The question addressed is which share of W replaced by Mn brings the volume per atom of CoWP (Pnma) to 11.685 Å³, within 0.030 Å³. Answers are obtained from MACE-MPA-0 calculations carried out in MACE. Within this study, a crystal can be evaluated at 0, 25, 50, 75 and 100 % only.

Starting at 50 %, one obtains 11.582 Å³. As the result falls short of the target and its dependence on the setting is not yet known, a second point is taken at 0 %, which gives 11.966 Å³.

The last two results, joined by a straight line, point to about 37 %. Calculation at the nearest available setting, 25 %, returns 11.756 Å³. The search ends without a setting that satisfies the tolerance. Between the neighbouring settings 25 % and 50 % the result passes the target of 11.685 Å³, but neither is close enough. The best available is 25 %, at 11.756 Å³. Linear interpolation places the target at about 35 %.